Finding the strain along [001] under uniaxial stress that gives ZrHfO4 (P-4m2) the wanted static permittivity

Question: at which strain along [001] under uniaxial stress does ZrHfO4 (P-4m2) reach a static permittivity of 72.8, to within 2.0? The answer comes from PBEsol calculations run in VASP 6.6.1. We only have calculations at 0, +1.2, +2.4 and +3.6 %, so those are the settings to choose from.

We start at 0 %, which gives 55.3.
At the end of the range, the first run gave a value that is too low. That leaves settings on one side only. Next is +2.4 %, which gives 72.0.
That meets the target: at +2.4 % the value is 72.0, after two runs.